Calculations with HSE06 in the unnamed plane-wave code are used to find out at which biaxial strain in the (0001) plane the minimum optical phonon frequency of LaCuO2 (R-3m) equals 117.50 cm⁻¹, to within 0.40 cm⁻¹. Only the settings -2.4, -1.2, 0, +1.2 and +2.4 % can be computed.

The first run, at +1.2 %, gives 113.41 cm⁻¹.

The value is too low. Since one run alone does not tell which direction raises it, a second run follows at -1.2 %, giving 117.46 cm⁻¹.

With 117.46 cm⁻¹ at -1.2 %, the target is met, and the search ends after two runs.